## Picking one of the crystals that contain beryllium by its minimum optical phonon frequency

We search 11 crystals that contain beryllium for a minimum optical phonon frequency of 10.63 cm⁻¹, allowing 2.00 cm⁻¹ either way. One candidate at a time, the minimum optical phonon frequency is calculated with PET-OMat-S+D3(BJ) in UPET.

Earlier calculations give us a starting point: the mean nearest-neighbour distance of each candidate, shown in the table below.

\begin{tabular}{lrr}
\hline
candidate & structure & mean nearest-neighbour distance (Å) \\
\hline
Be2BiI & P3m1 & 2.47 \\
Be2SbI & P3m1 & 2.41 \\
Be2PI & P3m1 & 2.18 \\
Zn2BeS3 & P3m1 & 2.20 \\
BaBeS2 & P3m1 & 2.33 \\
BeGa2O4 & P2\_1/m & 1.74 \\
BeCdTeSe & Pmm2 & 2.42 \\
BaBeTe2 & P3m1 & 2.66 \\
BeCd2Te2Se & P3m1 & 2.52 \\
Be2AsI & P3m1 & 2.25 \\
Zn3BeSeS3 & R3m & 2.21 \\
\hline
\end{tabular}

Earlier results for crystals that contain beryllium show that those with a larger mean nearest-neighbour distance mostly have a lower minimum optical phonon frequency. We use this to guide the choice among the candidates.

The first candidate is BeCdTeSe, and its minimum optical phonon frequency comes out at 61.69 cm⁻¹. The value lies above the target, so we turn to BaBeTe2, whose mean nearest-neighbour distance of 2.66 Å is larger. It comes out at 10.75 cm⁻¹. So this crystal is the one we were searching for, and we can stop here.